The question considered here is which of 8 sheets that contain chlorine reaches a band gap of 5.381 eV to within 0.100 eV. Calculations in the unnamed code with r2SCAN+D3(BJ)-ATM address it, candidate by candidate. Earlier calculations provide the mean nearest-neighbour distance for every candidate. These values are collected below.

```
candidate,form,mean nearest-neighbour distance (Å)
Zr4BrN4Cl3,single layer,2.31
MgCdCl4,5 layers,2.54
Zr4IN4Cl3,single layer,2.33
GaTeCl,3 layers,2.33
Ti4BrN4Cl3,2 layers,2.16
Zr8IBrN8Cl6,single layer,2.32
NaNbCl6,single layer,2.41
LuYCl6,2 layers,2.59
```

Among sheets that contain chlorine, a larger mean nearest-neighbour distance has generally been found to accompany a larger band gap in earlier results. The selection of candidates is guided accordingly.

For Zr8IBrN8Cl6, the first crystal considered, the band gap comes out as 2.255 eV. Since the result falls short of the target, the next candidate is chosen with a larger mean nearest-neighbour distance. This is LuYCl6, with a mean nearest-neighbour distance of 2.59 Å, and its calculation yields 5.445 eV. As this value is within the tolerance of the target, the search is concluded, and this crystal is the one sought.